Question: for which biaxial strain in the (11-20) plane is the density of CdO (wurtzite) equal to 6.110 g/cm³, within 0.007 g/cm³? I settle it with calculations at the PET-OMat-S level in UPET. Runs are only possible at 0, +1, +2 and +3 %.

The first run, at 0 %, gives 6.243 g/cm³. So far the value is too high. From physics, stretching a crystal usually lowers its density. I therefore continue with +2 %, and the result is 6.150 g/cm³.

I draw a straight line through the last two results. It meets the target near +2.9 %, so I run at +3 %, the closest setting, and get 6.110 g/cm³. This satisfies the tolerance, so no further run is needed.